**Screening crystals of space group Cm that contain sulfur for a chosen value of mean nearest-neighbour distance**

I want to find which of 8 crystals of space group Cm that contain sulfur has a mean nearest-neighbour distance of 2.567 Å, within 0.010 Å. I calculate the mean nearest-neighbour distance one candidate at a time with r2SCAN in VASP 6.6.1.

Below are the candidates with their known mean atomic mass.

```
candidate   mean atomic mass (u)
Zn4Se3S                       66
Hf5Se3S                      129
Zr5Se3S                       81
Ti5Se3S                       56
Ag10SbPS8                     74
ZnCd2Se2S                     80
ZnPb3Se2S2                   114
Nb5Se3S                       82
```

The choice is guided by earlier results for crystals of space group Cm that contain sulfur, where a higher mean atomic mass has mostly come with a larger mean nearest-neighbour distance.

1. Starting with Ag10SbPS8, I obtain a mean nearest-neighbour distance of 2.422 Å.
2. To bring the value up I go to a higher mean atomic mass: ZnPb3Se2S2 at 114 u gives 2.571 Å.

So this is the one, found after two runs.